## Density of states near the Fermi level among crystals that contain lanthanum

Calculations with PBEsol in SIESTA, done one candidate at a time, are used to find which of 12 crystals that contain lanthanum has a density of states near the Fermi level of 0.556 states/eV per atom within 0.030 states/eV per atom. Earlier calculations give the mean nearest-neighbour distance of each candidate, as listed below.

```
candidate   structure  mean nearest-neighbour distance (Å)
LaNbSe4         P-4m2                                 2.76
LaB6            Pm-3m                                 1.85
La2InAu2Ge       P3m1                                 2.86
SrLaCuO4         I4mm                                 2.10
LaS         rock salt                                 2.91
La2PtSiO6         R-3                                 1.97
LaPt2GePb        Pmm2                                 2.72
La3AlGe         Pm-3m                                 3.06
LaH         NiAs type                                 2.62
LaSi             Pnma                                 2.81
La2AsO2        I4/mmm                                 2.57
LaAl2Ni          Cmmm                                 2.63
```

Within crystals that contain lanthanum, earlier results link a larger mean nearest-neighbour distance to a higher density of states near the Fermi level in most cases, which guides the choice of candidates. For LaSi, the first candidate, the calculation gives 0.881 states/eV per atom. With the result too high, La2AsO2 is chosen for its smaller mean nearest-neighbour distance of 2.57 Å. It returns 0.234 states/eV per atom. Joining the two latest results by a straight line points to a mean nearest-neighbour distance of roughly 2.69 Å. LaPt2GePb, with 2.72 Å, is nearest among those left and yields 0.577 states/eV per atom. Here the crystal that was looked for is found, and no further candidates are needed.